Target mean nearest-neighbour distance for NiAs (NiAs type): a search over biaxial strain in the (10-10) plane

Using LDA in CP2K 2026.2, I look for the biaxial strain in the (10-10) plane at which NiAs (NiAs type) reaches a mean nearest-neighbour distance of 2.3993 Å, within 0.0005 Å. I can run calculations only at the following settings: -1.5, 0, +1.5 and +3 %.

The first run, at +3 %, gives 2.4009 Å. The value so far is too high. Since stretching a crystal usually moves its atoms apart, I moved to 0 %, which gives 2.3990 Å.

That is within the tolerance, so the search ends here. An interpolation between the runs places exactly 2.3993 Å near +0.47 %.